To find which of 10 crystals of the NiAs type reaches a lattice parameter a of 4.1256 Å within 0.0400 Å, the lattice parameter a is calculated for one candidate after another with PET-MAD-S 1.6 in UPET 0.3.1. Known values of mean atomic mass for the candidates:

```
candidate  mean atomic mass (u)
GaP                          50
ZnS                          49
PtSn                        157
BeTe                         68
GaSn                         94
NiS                          45
GaTe                         99
AlSn                         73
AgSn                        113
ZnCu                         64
```

The choice follows a trend seen in earlier results for crystals of the NiAs type: where the mean atomic mass is higher, the lattice parameter a is mostly larger.

The search starts with ZnCu, which gives 2.6413 Å.

Too low. The next choice is PtSn, whose mean atomic mass is higher at 157 u. It yields 4.1327 Å.

This crystal meets the criterion, so no further candidates are checked.